RuMo2Si6 (P-3m1): pressure needed for a given mean nearest-neighbour distance

At which pressure does RuMo2Si6 (P-3m1) have a mean nearest-neighbour distance of 2.4479 Å? Tolerance 0.0010 Å. Runs use PBEsol in VASP. Settings are limited to 0, 1.5, 3 and 6 GPa. Other values cannot be run.

First run at 0 GPa: 2.4534 Å.
Value too high at this point. Pressure usually brings the atoms closer together, so we try 1.5 GPa next. The run gives 2.4473 Å.
This is within the tolerance of the target. The search ends.
For exactly 2.4479 Å, interpolation gives about 1.35 GPa.